Which of these 9 crystals that contain oxygen has an effective hole mass of 0.654 mₑ, within 0.050 mₑ? To find out, I calculate the effective hole mass for one candidate at a time with r2SCAN+D3(BJ) in VASP 6.6.1. These values were computed on structures that had already been relaxed with PBEsol.

Earlier calculations give the minimum direct gap for every candidate, as follows:

```json
[
  {"candidate": "Bi2SeCl2O (P-4m2)", "minimum direct gap (eV)": 1.780},
  {"candidate": "Li4SiO4 (Cmcm)", "minimum direct gap (eV)": 6.145},
  {"candidate": "SiGeAs2O (Cc)", "minimum direct gap (eV)": 1.252},
  {"candidate": "Li4GeO4 (Cmcm)", "minimum direct gap (eV)": 4.965},
  {"candidate": "SiGeP2O (Cc)", "minimum direct gap (eV)": 1.540},
  {"candidate": "Mg2GeSnO6 (R3)", "minimum direct gap (eV)": 4.042},
  {"candidate": "SiGeSn2O8 (Cmm2)", "minimum direct gap (eV)": 2.146},
  {"candidate": "GeO2 (rutile)", "minimum direct gap (eV)": 2.282},
  {"candidate": "Ga2O3 (R-3c)", "minimum direct gap (eV)": 3.684}
]
```

What helps here is that, for crystals that contain oxygen, earlier results show a larger minimum direct gap mostly going with a larger effective hole mass. I picked candidates on that basis.

The first calculation, for SiGeSn2O8, gave 1.514 mₑ.

Since the result is above the target, I moved to a smaller minimum direct gap and took SiGeAs2O (1.252 eV), which gave 0.524 mₑ.

A straight line through the last two results puts the target at a minimum direct gap of about 1.369 eV. Of the candidates left, SiGeP2O comes nearest, at 1.540 eV, and it gave 0.668 mₑ.

That matches the target of 0.654 mₑ within the tolerance, so this is the crystal I was looking for. It took three runs to find it.